We want to find the pressure at which Ca2ZrHfS6 (R3) has a density of 4.11 g/cm³, give or take 0.02 g/cm³. The runs use PET-OMAD-S in UPET 0.3.1. For this question the available settings are 0, 2, 4 and 8 GPa. Intermediate values cannot be run.

At 0 GPa, the first calculation gives 3.92 g/cm³. The result so far is too low, and pressure raises the density. On that basis the search continues with 4 GPa, which returns 4.12 g/cm³. With this result inside the tolerance, the search is complete. It took two runs in total. Interpolation between the runs puts exactly 4.11 g/cm³ at roughly 3.80 GPa.